# Searching among point defects in crystals that contain phosphorus for a wanted change in volume per atom

Our goal is a change in volume per atom of -0.52 %, within 0.08 %, and the candidates are 10 point defects in crystals that contain phosphorus. Each is calculated separately with LDA using SIESTA.

The table below lists, for each candidate, the distance to the site's neighbours obtained in earlier calculations.

```json
[
  {"candidate": "Ga2In4Sb3P3", "crystal structure": "Pmm2", "defect": "12.5% Cd", "mean distance to neighbours (Å)": 2.724},
  {"candidate": "In5SbP4", "crystal structure": "I-4m2", "defect": "12.5% S", "mean distance to neighbours (Å)": 2.626},
  {"candidate": "GaInP2", "crystal structure": "P-4m2", "defect": "25% Si", "mean distance to neighbours (Å)": 2.311},
  {"candidate": "Al2PN", "crystal structure": "R3m", "defect": "14.3% S", "mean distance to neighbours (Å)": 2.289},
  {"candidate": "Al2In2Sb3P", "crystal structure": "P3m1", "defect": "25% Cd", "mean distance to neighbours (Å)": 2.756},
  {"candidate": "GaInSbP", "crystal structure": "Pmm2", "defect": "12.5% Te", "mean distance to neighbours (Å)": 2.779},
  {"candidate": "AlIn3P4", "crystal structure": "R3m", "defect": "Zn-doped, cell of 32 atoms", "mean distance to neighbours (Å)": 2.391},
  {"candidate": "CdP2", "crystal structure": "Pna2_1", "defect": "Hg-doped, cell of 24 atoms", "mean distance to neighbours (Å)": 2.528},
  {"candidate": "Al3SbAsP", "crystal structure": "P3m1", "defect": "3.7% Si", "mean distance to neighbours (Å)": 2.475},
  {"candidate": "SiP2", "crystal structure": "Pa-3", "defect": "C-doped, cell of 24 atoms", "mean distance to neighbours (Å)": 2.000}
]
```

For point defects in crystals that contain phosphorus, earlier results suggest that the distance to the site's neighbours and the change in volume per atom tend to rise together: a larger distance to the site's neighbours mostly comes with a larger change in volume per atom. This guides the choice of candidates.

1. Taking Al2PN with 14.3% S first, we obtain -0.91 %.
2. That result is too low, so a crystal with a larger distance to the site's neighbours comes next: Zn-doped AlIn3P4, whose distance to the site's neighbours is 2.391 Å. It gives -0.49 %.

Because this result meets the target of -0.52 % within the tolerance, this crystal is the one the search was after.